# Tuning the volume per atom of Si (diamond) through the pressure

This section asks which pressure gives Si (diamond) a volume per atom of 19.91 Å³, within 0.02 Å³. Each run is a spline MEAM calculation in LAMMPS. The choice is restricted to the settings 0, 0.5, 1 and 1.5 GPa, since runs are possible at these values only.

We start at 0 GPa, which gives 20.02 Å³. It is well established that pressure lowers the volume per atom. With the current value too high, the sensible next choice is 0.5 GPa, and it yields 19.91 Å³. That is within the tolerance, so the search stops here.